Among 11 crystals that contain sulfur, one with a minimum direct gap of 0.32 eV (tolerance 0.06 eV) is wanted. Candidates are calculated singly with PBEsol+D3(BJ) in GPAW 26.7.0. The geometries used here were relaxed with r2SCAN in a separate step.

The mean atomic mass of each candidate is already known:

```
candidate,mean atomic mass (u)
Mg6Te2Se3S (P3m1),55.83
Zn6SeS5 (P3m1),52.63
ZnCd5SeS5 (P31m),72.23
Cd5HgSe3S3 (P3m1),91.31
Zn2CdS3 (Cmc2_1),56.56
MgS (P6_3mc),28.18
Mg2Zn4Te3S3 (Cm),65.76
SnBiPS6 (R3),61.22
K5CuS3 (P-62m),39.47
Al2SeS2 (Imm2),39.41
Mg2GaAgS4 (Pmn2_1),44.31
```

Earlier results for crystals that contain sulfur show that those with a higher mean atomic mass mostly have a smaller minimum direct gap. This guides the choice of the next candidate.

1. Starting with Zn6SeS5, we obtain a minimum direct gap of 1.49 eV.
2. Above the target, so the search turns to a higher mean atomic mass. ZnCd5SeS5, at 72.23 u, yields 0.96 eV.
3. The result is above the target. We move to a higher mean atomic mass and try Cd5HgSe3S3 (91.31 u), which gives 0.29 eV.

This crystal matches the target of 0.32 eV, and the search ends after three runs.